For GaIn3Te4 (single layer), which biaxial strain in its plane gives a film height of 5.56 Å? A result within 0.01 Å counts. We find out with PBE in GPAW. Pick from -3, -1.5, 0, +1.5 and +3 %. Those are the only settings we can run.

First run: at -3 %, we get 5.71 Å. Since the first setting was at the end of the list and gave a value that is too high, the remaining settings all lie on one side. We take 0 %. The result is 5.56 Å. That falls within the tolerance. We are done after two runs.